**Tuning the density of states near the Fermi level of Ta2VCN2 (Amm2) by thickness of a film with (010) faces**

For Ta2VCN2 (Amm2), we need the thickness of a film with (010) faces at which its density of states near the Fermi level comes to 0.480 states/eV per atom within 0.020 states/eV per atom. We find it with LDA runs in Quantum ESPRESSO. Only the settings 4.5, 8.9, 13.4 and 17.8 Å are available for runs.

First, at 8.9 Å: 0.748 states/eV per atom. That is too high, and one run does not show which way to go, so a second run follows at 4.5 Å. It gives 0.815 states/eV per atom. The last step did not help, so the other side is tried at 13.4 Å, giving 0.572 states/eV per atom. The step went the right way but not far enough, so we go on to 17.8 Å. It gives 0.489 states/eV per atom. Target reached: 17.8 Å gives 0.489 states/eV per atom, using four runs in total.

The runs described above are listed below in the order they were made.

```
thickness (Å)  DOS within 0.2 eV of the Fermi level (states/eV per atom)
8.9                                                                0.748
4.5                                                                0.815
13.4                                                               0.572
17.8                                                               0.489
```